In search of the right pressure: the lattice parameter a of Ga3PN2 (P6_3mc)

At which pressure does the lattice parameter a of Ga3PN2 (P6_3mc) come to 3.3572 Å, within 0.0030 Å? I tried to answer this with PBEsol calculations in VASP. The settings available to me were limited to 0, 1.5, 3 and 6 GPa.

At 0 GPa, the result is 3.3837 Å. So far the value was too high. It is well established that pressure usually shortens the lattice parameters, so the next setting to try was 3 GPa, and it gave 3.3572 Å. Since this is within the tolerance, there was no need for another run.